### Selecting from crystals that contain vanadium by density

Using MACE with MACE-MPA-0, we go through 8 crystals that contain vanadium, one at a time, to find a density of 7.1 g/cm³ within 0.3 g/cm³. We already have the mean atomic mass for all candidates, as listed below.

```
candidate,mean atomic mass (u)
ZrNbV2Si4 (Pmm2),50
Nb3VN5 (Cm),44
VMn2Al (P4/mmm),47
HfVN2 (P4/mmm),64
HfVWC3 (P-3m1),75
HfV3O8 (P-4m2),38
ScV2Ni2N5 (Cmmm),33
VS2 (I-42d),38
```

In earlier results for crystals that contain vanadium, mean atomic mass and density mostly rise together: a higher mean atomic mass tends to mean a higher density. We start with HfVN2, whose density comes out as 10.2 g/cm³. With the result above the target, the next choice is ScV2Ni2N5, which has a lower mean atomic mass of 33 u. Its result is 3.9 g/cm³. Linear estimate from the last two results: a mean atomic mass of about 49 u. The nearest remaining candidate is ZrNbV2Si4, with 50 u, and it gives 5.5 g/cm³. This search ends without a hit. The guiding rule, together with the three runs made, suggests a mean atomic mass somewhere from 50 u to 64 u, yet every candidate left to try sits outside that range. The nearest value came from ZrNbV2Si4, at 5.5 g/cm³.